# Finding the strain along [100] under uniaxial stress at which SnPb2SeS2 (Imm2) reaches a target density

Calculations with LDA in CP2K were used to determine the strain along [100] under uniaxial stress at which SnPb2SeS2 (Imm2) attains a density of 7.47 g/cm³, within 0.01 g/cm³. Within this study, runs can be made at -2, -1, 0, +1 and +2 % and at no other setting.

A first calculation at 0 % results in 7.52 g/cm³. At this stage the result was too high. It is known that stretching a crystal usually lowers its density, so +1 % was chosen next, giving 7.50 g/cm³. Linear estimation from the last two results places the target near +2.5 %, so we ran +2 %, which yields 7.47 g/cm³. The result agrees with the target of 7.47 g/cm³ within the tolerance, so the search stopped here.